The goal is a band gap of 9.188 eV for RbF (rock salt), within 0.010 eV. We look for the pressure that gives it. The runs use G0W0@PBE in VASP. The structures were relaxed beforehand. That was done with PBEsol. There are runs at 0, 1, 2 and 3 GPa. Those are the only settings we can use.

First try: 0 GPa. That gives 9.006 eV. At the extreme setting used first, the computed value is too low. The remaining settings lie on a single side, and 1 GPa is taken next. It gives 9.132 eV.

Right direction, too small a step. We push on to 2 GPa. The result is 9.187 eV. This meets the target 9.188 eV within the tolerance. No more runs are needed.